We want to find the share of Al replaced by Ga at which the lattice parameter c of AlCdBiTe (R3m) reaches 7.8989 Å, within 0.0010 Å. To answer this, we run PBEsol calculations in the unnamed code. We are restricted here to a fixed set of settings, namely 0, 33.3, 66.7 and 100 %.

We start with 0 % and obtain 7.8865 Å. Since the first run sat at an extreme setting and gave too low a value, only one direction is left to search. The next run used 66.7 %. It gave 7.9019 Å. Since the target falls between the values at 0 % and 66.7 %, the next run is at 33.3 %, between these two settings. We obtain 7.8964 Å. The search ends without a matching setting. The settings 33.3 % and 66.7 % are neighbours, and the target of 7.8989 Å lies between their results, but neither result falls within the tolerance. The closer of the two is 33.3 %, with 7.8964 Å. A straight line between the two results would reach the target at about 48 %.